The mean nearest-neighbour distance of AlInAsP (P3m1) as a function of share of As replaced by Sb

For AlInAsP (P3m1), we seek the share of As replaced by Sb at which the mean nearest-neighbour distance equals 2.5063 Å within 0.0040 Å, using LDA calculations in VASP. For reference, the available settings are 0, 33.3, 66.7 and 100 %, and no others.

A first run is made at 33.3 %. The result is 2.4830 Å. With the value too low and only one point so far, we add a run at 0 %, which gives 2.4564 Å. From the last two runs, a linear estimate gives roughly 62 %. The next run is at 66.7 %, the nearest available setting, with a result of 2.5090 Å. This falls within the tolerance, so the search is complete.